We want to find which of 13 crystals that contain magnesium has an elastic constant C13 of 69.61 GPa, within 2.00 GPa. We calculate the elastic constant C13 for one candidate at a time with MACE-MPA-0 in MACE. Each candidate's volume per atom is known from earlier calculations. The values are as follows.

<table>
<tr><th>candidate</th><th>volume per atom (Å³)</th></tr>
<tr><td>Mg2Cd2SeS3 (P3m1)</td><td>25.778</td></tr>
<tr><td>Mg3Cu8Pd (P-4m2)</td><td>14.146</td></tr>
<tr><td>MgCd3Te4 (P3m1)</td><td>36.346</td></tr>
<tr><td>Mg3Cd2Te2Se3 (R3m)</td><td>31.122</td></tr>
<tr><td>LiMgGa2Ge2 (P3m1)</td><td>18.812</td></tr>
<tr><td>Mg5HgO6 (P4/mmm)</td><td>10.869</td></tr>
<tr><td>MgCl2 (I-42d)</td><td>33.535</td></tr>
<tr><td>MgSnN2 (R3m)</td><td>14.618</td></tr>
<tr><td>MgGa2Sb2 (R-3m)</td><td>27.079</td></tr>
<tr><td>MgCu2SiS4 (P-3m1)</td><td>19.657</td></tr>
<tr><td>MgZnSe2 (P6_3mc)</td><td>25.499</td></tr>
<tr><td>La2MgPb (P6_3/mmc)</td><td>31.752</td></tr>
<tr><td>MgHg2Te3 (P3m1)</td><td>36.275</td></tr>
</table>

Earlier results for crystals that contain magnesium show that those with a larger volume per atom mostly have a lower elastic constant C13. I use this to guide the choice.

The first candidate is MgZnSe2, and its elastic constant C13 is 30.94 GPa.

Since the last value is too low, the next candidate is Mg3Cu8Pd, with a smaller volume per atom of 14.146 Å³. We obtain 71.62 GPa.

The last two results suggest, by a straight line, a volume per atom of about 14.707 Å³ for the target. Among the candidates left, MgSnN2 (14.618 Å³) is nearest, and its result is 70.16 GPa.

The search stops here, after three runs, because this crystal meets the target closely enough.